**On the choice of biaxial strain in the (001) plane for a specified in-plane stress in Zr2Al (I4/mcm)**

The question is at which biaxial strain in the (001) plane the in-plane stress of Zr2Al (I4/mcm) reaches −0.54 GPa, within 0.10 GPa. It is answered by calculations with SevenNet-l3i5 in SevenNet 0.13.0. At settings other than -1, -0.5, +0.5 and +1 %, no runs could be done.

The search begins at +0.5 %, where the result is 0.59 GPa. The current result is too high, and more stretching needs more tensile stress. This fixes the side on which the next setting is chosen. At −1 % the calculation gives −1.17 GPa.

A linear estimate from the last two results places the target near −0.46 %. The run is made at −0.5 %, the closest available setting, and yields −0.59 GPa. With this value the tolerance is met, and the search is complete.